# Selecting from crystals that contain yttrium by transverse speed of sound

This search covers 8 crystals that contain yttrium. We seek a transverse speed of sound of 2.424 km/s within 0.050 km/s. Each candidate is calculated in turn with optB88-vdW in CP2K 2026.2. Below, each candidate appears with its known mean atomic mass.

```
candidate	structure	mean atomic mass (u)
YGaN2	P-4m2	46.7
YAg	CsCl type	98.4
YZn	CsCl type	77.1
YH2	fluorite	30.3
YCd	CsCl type	100.7
YIn3	Cu3Au type	108.3
YS	rock salt	60.5
YPb3	Cu3Au type	177.6
```

For crystals that contain yttrium, mean atomic mass and transverse speed of sound mostly move in opposite directions in earlier results. A higher mean atomic mass therefore suggests a lower transverse speed of sound.

The search begins with YGaN2, which gives 2.530 km/s. Too high, so a crystal with a higher mean atomic mass is tried: YS, at 60.5 u, which gives 3.092 km/s. The value for YS moved away from the target. Thus mean atomic mass is not the only factor. We go on. Since the value is too high, we try YAg. Its mean atomic mass of 98.4 u is higher. The result is 2.074 km/s. By a straight line through the last two points, the target lies near a mean atomic mass of 85.4 u. We take YZn, with 77.1 u, and obtain 2.399 km/s. This crystal matches the target of 2.424 km/s. No further candidates are needed.